**Screening crystals that contain lead for a specified elastic constant C11**

Which of 9 crystals that contain lead has an elastic constant C11 of 67 GPa, within 1 GPa? The elastic constant C11 is calculated with PET-OMAD-S in UPET 0.3.1, one candidate at a time.

For each candidate, the mean nearest-neighbour distance from earlier calculations is:

```
candidate  structure  mean nearest-neighbour distance (Å)
Ge2SnPb2C      I-4m2                                 2.51
Na2CdPb        F-43m                                 3.18
GePb2C          P3m1                                 2.42
Ge4SnPb3       I-42m                                 2.69
SiSn3Pb6         R3m                                 2.85
Ni3Pb2Se2       R-3m                                 2.44
ZnPbSeS         P3m1                                 2.49
SiPb3          P-4m2                                 2.79
SnPb2C         P-4m2                                 2.53
```

The choice is guided by earlier results for crystals that contain lead: a larger mean nearest-neighbour distance usually comes with a lower elastic constant C11.

1. Starting with ZnPbSeS gives an elastic constant C11 of 58 GPa.
2. The value falls short of the target, so the next candidate has a smaller mean nearest-neighbour distance. GePb2C, at 2.42 Å, gives 67 GPa.

That is close enough to the target, and this crystal is the one looked for.